**A target substitution energy among niobium-doped crystals that contain selenium**

We search 9 niobium-doped crystals that contain selenium for a substitution energy of -0.876 eV, with a tolerance of 0.020 eV. Candidates are calculated one by one using MACE-MPA-0+D3(BJ) in MACE. Previous calculations provide the change in volume per atom of each candidate. The table lists them.

| candidate | crystal structure | defect | change in volume (%) |
|---|---|---|---|
| MoSeS | P-6m2 | Nb-doped, cell of 24 atoms | 0.1 |
| WMoTeSe3 | P3m1 | Nb-doped, cell of 24 atoms | 1.2 |
| Mo4Se5S3 | P3m1 | Nb-doped, cell of 36 atoms | 0.3 |
| ZrSn2Se2S4 | P3m1 | Nb-doped, cell of 36 atoms | -0.4 |
| WSeS | P-6m2 | Nb-doped, cell of 24 atoms | 1.1 |
| WMoSe2S2 | P-3m1 | Nb-doped, cell of 36 atoms | 0.5 |
| Mo2SeS3 | P-6m2 | Nb-doped, cell of 36 atoms | 0.3 |
| WMoSeS3 | P3m1 | Nb-doped, cell of 36 atoms | 0.5 |
| WSe2 | P6_3/mmc | Nb-doped, cell of 24 atoms | 1.2 |

Among niobium-doped crystals that contain selenium, a larger change in volume per atom has mostly gone with a lower substitution energy in earlier results. The search uses this to choose candidates.

Starting with Nb-doped Mo2SeS3, we get -0.405 eV. The result exceeds the target. We pick a crystal with a larger change in volume per atom, Nb-doped WMoSe2S2 at 0.5 %, and obtain -0.784 eV. Since the value is above the target, the next choice is Nb-doped WSeS, whose change in volume per atom is larger at 1.1 %. The result is -0.580 eV. Against expectation, Nb-doped WSeS moved the result away from the target. The change in volume per atom alone does not decide, and the search continues. We need a lower value and therefore a larger change in volume per atom. The next candidate, Nb-doped WMoTeSe3 (1.2 %), yields -0.864 eV. The result matches the target of -0.876 eV, so this is the crystal sought. The search ends after four runs.